The question here is at which biaxial strain in its plane the mean nearest-neighbour distance of Sn3Se2S4 (single layer) reaches 2.607 Å, to within 0.001 Å. We answer it with PBEsol calculations in VASP 6.6.1. Runs were not possible at arbitrary settings. We could use 0, +0.75, +1.5 and +3 % and no others.

At 0 %, the starting point, the calculation yields 2.595 Å.

The result so far is too low. Since stretching a crystal usually moves its atoms apart, the next setting should lie on the side that corrects this, so we ran +1.5 %, which gave 2.608 Å. This result meets the target within the tolerance, so we stopped the search at this point.